The question here is what number of layers brings the minimum direct gap of SnO (Pmn2_1) to 2.105 eV, within 0.040 eV. Runs with PBE+D3(BJ) in Quantum ESPRESSO 7.5 are used to find it. Calculations exist at 1, 2, 3 and 4 layers. Settings in between were not run.

The first setting tried is 4 layers, and the result is 2.004 eV. The search started at one end of the available settings. That first value is too low, so the remaining candidates all lie on one side, and 2 layers comes next. Its result is 2.317 eV. With the target somewhere between the results at 2 layers and 4 layers, the next setting is 3 layers, and the result is 2.092 eV. This meets the target of 2.105 eV within the tolerance. The search took three runs in total.